Which strain along [0001] under uniaxial stress puts the isotopically pure lattice thermal conductivity at 300 K of AlBN2 (R3m) at 33.6 W/(m K), allowing 0.2 W/(m K) either way? Runs with PET-OMAD-S in UPET provide the answer. The calculations could be run only at -1, -0.5, 0, +0.5 and +1 %.

A first run at 0 % returns 35.8 W/(m K). The value is too high. One run cannot tell us the direction, so we try +0.5 % next. The result is 36.6 W/(m K).

By a linear estimate, the target lies near −1.37 %. The next run uses the closest setting, −1 %. It returns 33.5 W/(m K). This result is close enough to the target of 33.6 W/(m K). The search is over after three runs.